At what pressure does the density of Ba2CaTeO6 (Fm-3m) come to 6.4 g/cm³ within 0.1 g/cm³? I determined this with PBE calculations in the unnamed code. The available runs cover 0, 3, 6 and 12 GPa and nothing in between.

At 0 GPa the result is 5.8 g/cm³. With the value too low, I used what is known from physics: pressure raises the density. That pointed me to 3 GPa, and the run gave 6.0 g/cm³. That moved toward the target without reaching it. Next is 6 GPa, further on, which gives 6.2 g/cm³. I go further in the same direction, to 12 GPa, and obtain 6.4 g/cm³. That is within the tolerance, so I ended the search here after four runs.